The goal is a shear modulus of 21.4 GPa, within 0.7 GPa. We test 12 crystals of space group Imm2 that contain arsenic one by one, using MACE-MPA-0+D3(BJ) in MACE. Earlier calculations provide the following values of volume per atom.

| candidate | volume per atom (Å³) |
|---|---|
| Al2GaSbAs2 | 24.5 |
| Al2GaAsP2 | 21.0 |
| Al2BSbAs2 | 21.0 |
| GaIn4SbAs4 | 28.6 |
| Al3In2As4P | 24.3 |
| AlGa2SbAs2 | 24.7 |
| Al3SbAs2 | 24.4 |
| Al3BiAs2 | 25.2 |
| In5SbAs2P2 | 28.6 |
| Al2InSbAs2 | 26.1 |
| Al2GaAs3 | 22.8 |
| Al2GaB2As5 | 18.7 |

Among crystals of space group Imm2 that contain arsenic, those with a larger volume per atom mostly have a lower shear modulus, according to earlier results. The search uses this trend.

We start with Al3BiAs2. It gives 26.4 GPa. This is too high, so a crystal with a larger volume per atom is next: GaIn4SbAs4, with 28.6 Å³. It gives 21.4 GPa. The result is close enough to 21.4 GPa, so this is the crystal looked for.